To find the share of Sn replaced by Hf that brings the band gap of SiGeSn2O8 (C2) to 4.47 eV (tolerance 0.09 eV), we ran a series of HSE06@PBE calculations in GPAW. For the geometries, we relied on an earlier relaxation with PBEsol. Only the settings 0, 25, 50, 75 and 100 % are accessible in the present set of runs.

Starting from 50 %, we obtain 5.19 eV.

Being too high, the result alone does not indicate the way to go, so we tried 100 % next and obtained 6.25 eV.

Linear estimation from the last two results places the target near 16 %, so we ran 25 %, which yields 4.79 eV.

The linear estimate from the last two runs is about 9 %. Choosing the nearest setting, 0 %, gives 4.41 eV.

The target is thus reached at 0 %, with 4.41 eV, after four runs.